Target minimum direct gap of Sn2TeSe (single layer) and the corresponding biaxial strain in its plane

This memo sets out a search for the biaxial strain in its plane giving Sn2TeSe (single layer) a minimum direct gap of 0.739 eV within 0.010 eV, using PBEsol calculations in VASP. The settings that can be calculated are -1, 0, +1 and +2 %. Values in between cannot be run.

A first calculation at 0 % yields 0.566 eV. The value is below the target. With only one point the direction is unknown, so we tried +2 %, which gives 0.742 eV.

The value falls within tolerance, which concludes the search after two runs. For exactly 0.739 eV, interpolation between the runs gives a setting of about +1.97 %.